### Finding the biaxial strain in the (001) plane that gives BiSbTe3 (P2_1/m) a target volume per atom

The task is to find the biaxial strain in the (001) plane at which BiSbTe3 (P2_1/m) has a volume per atom of 32.785 Å³, to within 0.030 Å³. The calculations use PBE+D3(BJ) in VASP. We can only run the calculation at the following settings: -1, -0.5, 0, +0.5 and +1 %.

The first run, at +0.5 %, gives 33.203 Å³. The current value is too high, and since stretching a crystal usually gives it more volume, we choose 0 % for the next run. It yields 33.066 Å³. Drawing a straight line through the last two points, we expect the target at about -1.03 %. At -1 %, the nearest setting we can use, the result is 32.781 Å³. This is close enough to 32.785 Å³, so the search is complete after three runs.